This section determines, by calculation with rVV10+SOC in the unnamed code, the pressure that gives Al4In2Sb3N3 (P3m1) a density of 5.54 g/cm³ to within 0.02 g/cm³. At settings other than 0, 2, 4 and 6 GPa, no runs could be done.

At 0 GPa, the first calculation yields 5.24 g/cm³.

It is known that pressure raises the density. With the current value too low, the search therefore moves to 4 GPa, where the result is 5.55 g/cm³. The deviation from the target is now within the tolerance, and the search is concluded.